Crystals that contain palladium: identification of a crystal with a target linear thermal expansion coefficient at 300 K

The task is to find which of 13 crystals that contain palladium has a linear thermal expansion coefficient at 300 K of 13.1 ×10⁻⁶/K, within 0.4 ×10⁻⁶/K. The linear thermal expansion coefficient at 300 K is calculated for one candidate at a time with PET-OMAD-S in UPET 0.3.1.

Values of bulk modulus for each candidate, from earlier calculations, are listed below.

| candidate | structure | bulk modulus (GPa) |
|---|---|---|
| CaPd2 | cubic Laves | 104.42 |
| HfPdSn | half-Heusler | 135.63 |
| Au3Pd | Cu3Au type | 171.54 |
| MgPdBi | half-Heusler | 75.14 |
| MgPd3 | Cu3Au type | 147.54 |
| NbPdSi | Pnma | 191.78 |
| Pd3Ru | Cu3Au type | 223.54 |
| BaPdAs | P-6m2 | 60.70 |
| PdO | P4_2/mmc | 166.61 |
| BaPd2 | cubic Laves | 80.90 |
| SrPd2 | cubic Laves | 90.36 |
| PdPtAs4 | P2_1/c | 129.74 |
| PdRu | P4/mmm | 262.10 |

Earlier results for crystals that contain palladium show that those with a higher bulk modulus mostly have a smaller linear thermal expansion coefficient at 300 K. This guides the choice of candidates.

First run: BaPd2, with a linear thermal expansion coefficient at 300 K of 14.4 ×10⁻⁶/K. Too high. Moving to a higher bulk modulus, the next run is CaPd2 (bulk modulus 104.42 GPa), with a result of 12.9 ×10⁻⁶/K. The crystal therefore matches the target, and no further candidates are needed.